Which strain along [100] under uniaxial stress gives TiSiO4 (Cmmm) a volume per atom of 9.251 Å³, allowing 0.007 Å³? The answer comes from calculations with MACE-MPA-0, run in MACE 0.3.16. Runs can only be done at 0, +0.8, +1.6 and +2.4 %. Nothing in between is available.

The search begins at +0.8 %, with a result of 9.304 Å³.

The value so far is too high. Since stretching a crystal usually gives it more volume, the next run moves to 0 %, which gives 9.255 Å³. The target of 9.251 Å³ is met within the tolerance, and the search finishes after two runs.